Aim: the biaxial strain in the (001) plane that brings the strain normal to the plane of ZrTiSi2Ge2 (P2) to 0.398 %, within 0.040 %. Method: r2SCAN in GPAW. I can run the calculations only at the following settings: -1, -0.5, +0.5 and +1 %.

I begin with a run at +0.5 % and obtain -0.193 %. The result so far is too low. Since a crystal that is stretched in a plane usually gets thinner across it, I move to -1 %, which gives 0.397 %. This is within the tolerance, so I stop here.